Goal: a mean nearest-neighbour distance of 1.8909 Å for AlGaO3 (R32), within 0.0010 Å, by adjusting the pressure. Calculations: PET-OMAD-S, UPET 0.3.1. The only settings available for runs are 0, 2.5, 5 and 7.5 GPa.

Starting at 5 GPa, I get 1.8841 Å. The result so far is too low. Since pressure usually brings the atoms closer together, I moved to 2.5 GPa, which gives 1.8907 Å. That is within the tolerance, so the search ends here.